Runs with HSE06+D3 in VASP are used to locate the pressure at which the mean nearest-neighbour distance of HgI (I4/mmm) equals 2.683 Å, within 0.001 Å. Settings that can be run are limited to 0, 0.5, 1 and 2 GPa.

The first calculation, at 0 GPa, yields 2.679 Å. The starting setting was the end of the available range, and its value was too low. The search can move in one direction only. Next: 1 GPa, giving 2.685 Å.

A straight line through the last two runs reaches the target at about 0.67 GPa. Nearest available setting 0.5 GPa: 2.683 Å. That meets the target 2.683 Å within tolerance. Search stopped after three runs.